Our target is a density of 4.89 g/cm³ for RbReO4 (I4_1/a), with a tolerance of 0.01 g/cm³. The quantity to vary is the biaxial strain in the (100) plane. Calculations are done with PET-MAD-S 1.6 in UPET. The calculations are limited to the settings 0, +1, +2 and +3 %.

Start with a run at 0 %. This gives 5.02 g/cm³. We have a value that is too high. It is known that stretching a crystal usually lowers its density. That points the search toward +2 %. With +2 % we obtain 4.93 g/cm³. A linear estimate from the last two runs gives about +2.9 %. The nearest setting we can use is +3 %. There the value is 4.89 g/cm³. This is within the tolerance. The search ends here.